**Finding the biaxial strain in the (001) plane that gives TaVO5 (C2/m) a target band gap**

This workflow looks for the biaxial strain in the (001) plane that brings the band gap of TaVO5 (C2/m) to 1.484 eV, with a tolerance of 0.010 eV. The calculations use PBE in VASP 6.6.1. Calculations are possible at -1, 0, +1 and +2 %. Settings in between these values are not covered.

The search starts at 0 %, where the result is 1.638 eV. This is above the target, and a single run does not show which way to move, so a second run is made at +1 %. It gives 1.558 eV. From the last two runs, a linear estimate puts the target at about +1.9 %. The run is made at +2 %, the nearest available setting, and gives 1.478 eV. The search is complete after three runs, because this value is within the tolerance.